**Adjusting the pressure to give AgCl (rock salt) a chosen width of the top valence band**

Here I looked for the pressure that gives AgCl (rock salt) a width of the top valence band of 4.6 eV, allowing a deviation of 0.1 eV. All runs used r2SCAN in the unnamed plane-wave code. One thing to be aware of is that the setting cannot be varied freely. Runs are possible at -1, 0, 1.8, 4.2, 9, 18, 30, 45 and 60 GPa and at no other values.

At 0 GPa, the starting point, the result is 2.4 eV.

That is too low, and one run alone does not tell which way to go, so the second run is at 9 GPa. It gives 3.0 eV.

The last two points, joined by a straight line, hit the target at about 33.0 GPa. The nearest setting to that is 30 GPa, which comes out at 3.8 eV.

If the value changed linearly, the target would be reached near 51.0 GPa. So the next run is at 45 GPa, the nearest setting available, giving 4.2 eV.

Drawing a straight line through the last two results puts the target at roughly 60.0 GPa. The closest setting I could use is 60 GPa, and it gives 4.5 eV.

Since this is within the tolerance, the search is finished, with five runs in total.